The aim is to find the share of Te replaced by Se at which the lattice parameter a of CdHgTeS (P3m1) reaches 4.226 Å within 0.007 Å. Each run uses PET-OMAD-S in UPET. Only the settings 0, 33.3, 66.7 and 100 % are available for calculation.

At 66.7 %, the first run yields 4.273 Å.

This value is too high. One run does not show which way to move, so a second run is made at 100 %. It gives 4.228 Å.

This is within the tolerance. The search is complete.